Using VASP at the r2SCAN level, we search for the shear strain between [100] and [001] at which Al3CoNiCu (Amm2) attains a mean nearest-neighbour distance of 2.4248 Å, to within 0.0020 Å. The settings considered here are limited to 0, +1.5, +3 and +4.5 %.

The first calculation, at 0 %, gives 2.4640 Å. The starting setting lay at the end of the available range and produced a value that was too high. Only settings on one side are thus admissible, and +3 %, tested next, gives 2.4381 Å.

A straight line through the last two runs reaches the target at approximately +4.5 %. The nearest available setting, +4.5 %, gives 2.4235 Å. This value meets the target within the tolerance, and no further calculations are required.